For ZnSe (zinc blende), we need the biaxial strain in the (001) plane at which its volume per atom comes to 22.649 Å³ within 0.040 Å³. We find it with PBEsol runs in Quantum ESPRESSO. The available settings are -2, -1, 0, +1 and +2 %, and runs are limited to these.

Starting at +1 %, the calculation yields 22.479 Å³.

So far the result is too low. Given that stretching a crystal usually gives it more volume, +2 % is the natural next step, and it gives 22.642 Å³. The target of 22.649 Å³ is thus met within the tolerance after two runs.